We search for the biaxial strain in the (001) plane that brings the band gap of MoO3 (P2_1/c) to 2.01 eV within 0.01 eV, using r2SCAN in the unnamed code. The setup permits calculations at -1, -0.5, 0 and +0.5 % and at no other settings.

At 0 %, the first run yields 1.96 eV. The value falls short of the target. A single run gives no direction, so we try -1 % next and get 2.06 eV. From the last two runs, a linear estimate gives about -0.50 %. The closest setting is -0.5 %, and it gives 2.01 eV. The run at -0.5 % returns 2.01 eV, which meets the target of 2.01 eV. We stop after three runs.